Matching a prescribed band gap within a set of films that contain lithium

We seek, among 13 films that contain lithium, a crystal whose band gap equals 1.16 eV to within 0.20 eV. Each candidate is computed in turn with r2SCAN in the unnamed code.

For each candidate, the mean nearest-neighbour distance from earlier calculations is shown below.

| candidate | crystal structure | film | mean nearest-neighbour distance (Å) |
|---|---|---|---|
| LiInO2(100) | I4_1/amd | 6.5 Å | 2.1206 |
| Li2Mg(100) | Cmcm | 4.9 Å | 3.0216 |
| CaLi2(10-10) | P6_3/mmc | 5.3 Å | 3.1718 |
| Li5Ga5Te8S2(11-20) | – | 11 Å, S at the surface | 2.4552 |
| NaLiCl2(11-20) | R-3m | 11.3 Å | 2.5003 |
| Li5NCl2(11-20) | R-3m | 5.4 Å | 2.0982 |
| LiGeBO4(100) | I-4 | 6.8 Å | 1.5941 |
| LiCu2F5(001) | Cmcm | 4.9 Å | 1.8699 |
| Li2Mg4CoAu(11-20) | R-3m | 11.3 Å | 2.6747 |
| LiF(110) | rock salt | 21.3 Å | 1.9615 |
| LiAg(110) | CsCl type | 4.4 Å | 2.7714 |
| Li3Cu3Sb2(100) | – | 9 Å, Li at the surface | 2.5814 |
| Li2Nb2SO5(10-11) | – | 9 Å, S at the surface | 1.9422 |

Among films that contain lithium, a larger mean nearest-neighbour distance has mostly gone with a smaller band gap in earlier results. The choice of candidates follows this trend. We begin with LiInO2(100), obtaining 2.34 eV. A larger mean nearest-neighbour distance is needed, and Li5Ga5Te8S2(11-20) (2.4552 Å) is calculated next, returning 1.15 eV. This identifies the crystal sought, which concludes the search.